### Finding a target mean nearest-neighbour distance for Y3ZnTlP4 (P-43m) by varying the pressure

Using PET-OMAD-S in UPET 0.3.1, we calculate the mean nearest-neighbour distance of Y3ZnTlP4 (P-43m) at several settings of the pressure, looking for the one that gives 2.5910 Å within 0.0010 Å. Runs are available at 0, 1, 2 and 3 GPa and at no other settings.

The first run, at 0 GPa, gives 2.6163 Å. It helps to recall that pressure usually brings the atoms closer together. With the value too high, this points us toward 1 GPa, which gives 2.6067 Å. A straight line through the last two runs reaches the target at about 2.6 GPa. The nearest available setting is 3 GPa, which gives 2.5907 Å. This lies within the tolerance, so we are done.